Calculations with PBEsol in Quantum ESPRESSO, made for one candidate at a time, are used to identify which of 11 crystals of space group R-3m that contain nitrogen has a net spin moment per atom of 0.443 μB, within 0.010 μB.

Earlier calculations give the density of states near the Fermi level of each candidate, as listed below.

```
candidate,DOS within 0.2 eV of the Fermi level (states/eV per atom)
NbCrN2,0.51
CrWN2,0.54
TiCrN2,0.31
Fe2NF,0.65
Hf3Cr2N5,0.26
ZrCoN2,0.64
Mn2NF,0.74
ZrCrN2,0.21
CrMoN2,0.64
TaCrN2,0.48
Hf2Cr3CN4,0.53
```

Earlier results for crystals of space group R-3m that contain nitrogen show that those with a higher density of states near the Fermi level mostly have a larger net spin moment per atom, and this guides the choice.

Calculation begins with Fe2NF, which gives 0.740 μB. The value is above the target. Moving to a lower density of states near the Fermi level, the search turns to TaCrN2 (0.48 states/eV per atom), which gives 0.439 μB. That crystal meets the target of 0.443 μB, and the search stops here.